Identifying a crystal with a set density of states near the Fermi level among crystals of four elements

One at a time, 10 crystals of four elements are calculated with LDA in Quantum ESPRESSO until one gives a density of states near the Fermi level of 0.064 states/eV per atom within 0.010 states/eV per atom. All structures had previously been relaxed at the r2SCAN+D3(BJ) level. Known values of mean atomic mass for all candidates are given in the following table.

```
candidate,mean atomic mass (u)
ZrHfSnTe6 (P3m1),128.22
AlB3P2N2 (P3m1),18.67
GaAuIN (R3m),101.90
ReWSe2S2 (P-6m2),98.69
NbPtTe2Se2 (Pm),116.85
TiWTe2Se2 (P-6m2),107.47
TiMoSe2S2 (P3m1),60.98
Al2In2SbN3 (P3m1),55.92
ZnGa2GeO6 (P-6m2),37.34
ScAuIN (R3m),95.71
```

Guided by earlier results for crystals of four elements, in which a higher mean atomic mass mostly accompanies a higher density of states near the Fermi level, the search picks candidates accordingly.

1. The first candidate, TiWTe2Se2, gives a density of states near the Fermi level of 0.395 states/eV per atom.
2. Next is ZnGa2GeO6, whose mean atomic mass of 37.34 u is lower. Its result is 0.067 states/eV per atom.

Matching the target of 0.064 states/eV per atom, this crystal is the one sought, found after two runs.